The aim is to find, among 11 crystals of space group Cm that contain phosphorus, a crystal whose volume per atom is 30.903 Å³ to within 0.700 Å³. Candidates are calculated one after another using PBE in VASP 6.6.1.

Known values of mean atomic mass for the candidates are listed in the following table.

```
candidate,mean atomic mass (u)
Al2Ga4Sb3P3,66
Ga5In3SbAsP6,67
Ga6PN5,43
Al3In3As2P4,58
Ca2Mg4Bi3P,84
GaIn3AsP3,73
Cs4Sb3As2P,108
Ga4P3N,48
Ta2AsP,117
In2SbP,96
In2B2PN3,41
```

Earlier results for crystals of space group Cm that contain phosphorus show that those with a higher mean atomic mass mostly also have a larger volume per atom. This relation guides the choice of the next candidate.

The first candidate is Ga5In3SbAsP6, with a volume per atom of 24.311 Å³.

The last value being too low, Ca2Mg4Bi3P follows, with a higher mean atomic mass of 84 u. It returns 28.313 Å³.

From the last two results, a straight line indicates a mean atomic mass of roughly 95 u. In2SbP, whose mean atomic mass of 96 u is nearest among those left, gives 31.115 Å³.

This is the crystal that was sought, and the search ends here.